## Selecting from crystals that contain tungsten by band gap

The target is a band gap of 1.43 eV, within 0.05 eV. The candidates are 9 crystals that contain tungsten. Each run uses TASK in VASP on one candidate. A prior relaxation with r2SCAN+D3(BJ) provided the structures for these calculations. The mean atomic mass is known for all candidates. The table lists it.

```
candidate,structure,mean atomic mass (u)
WMo3S8,Imm2,60.68
WMo3Se8,Imm2,91.95
WSnS4,Cm,71.80
VWS4,Cm,60.50
WSe2,R3m,113.93
TaWSe2S2,Pm,97.81
WSeS,Cm,98.29
NbW2MoS8,Pmm2,67.75
WMoS4,Cm,68.01
```

For crystals that contain tungsten, earlier results link mean atomic mass and band gap. A higher value of one mostly comes with a higher value of the other. The choice of candidates follows this.

The first candidate is VWS4. Its band gap comes out as 0.00 eV. The result is too low. So the search turns to a higher mean atomic mass. The choice is TaWSe2S2, at 97.81 u. Its result is 0.00 eV. This is below the target. The next crystal is WSe2, whose mean atomic mass of 113.93 u is higher. It gives 1.40 eV. This value is close enough to the target. No further crystal is checked.